This experiment determines, with RPBE in SIESTA, the biaxial strain in the (001) plane at which TiSiO4 (C2) has a minimum direct gap within 0.007 eV of 3.784 eV. The structures used here come from an earlier relaxation carried out with PBEsol. Calculations can be carried out at the following settings only: 0, +0.5, +1 and +1.5 %.

The first run is made at +1 % and gives 3.836 eV. This is too high. As the direction is not yet known, a second run is made at +1.5 %, giving 3.786 eV. That lies within the tolerance, and no further runs are needed.